The biaxial strain in the (110) plane needed for a given Fermi velocity of LaMg (CsCl type)

For LaMg (CsCl type), the question is which biaxial strain in the (110) plane gives a Fermi velocity of 3.75 ×10⁵ m/s, with a tolerance of 0.01 ×10⁵ m/s. The runs use PBEsol in CP2K 2026.2. Calculations are available only at -1, -0.5, 0, +0.5 and +1 %.

The first run, at 0 %, gives 3.66 ×10⁵ m/s. The result lies below the target. Since one run cannot show the direction, a second one is made at −0.5 %. It yields 3.70 ×10⁵ m/s. A straight line through the last two runs reaches the target at about −1.12 %. The nearest available setting is −1 %, which gives 3.74 ×10⁵ m/s. The target is reached within the tolerance, and the search finishes here.